**Al4C3 (R-3m): finding the right biaxial strain in the (0001) plane for a target volume per atom**

So for Al4C3 (R-3m), we're looking for the biaxial strain in the (0001) plane where the volume per atom comes out at 11.17 Å³, within 0.02 Å³. The runs are PET-OMat-S, done in UPET. Runs are possible at -2.4, -1.6, -0.8 and 0 %. That's the full list.

The first run is at 0 %, and it gives 11.65 Å³. Right now we are too high. Here is the physics: stretching a crystal usually gives it more volume. That points to -1.6 %. The result is 11.33 Å³. Put a straight line through those two points. The target sits at roughly -2.40 %. We run -2.4 %, the nearest setting, and get 11.18 Å³. That is close enough to 11.17 Å³. The search is done after three runs.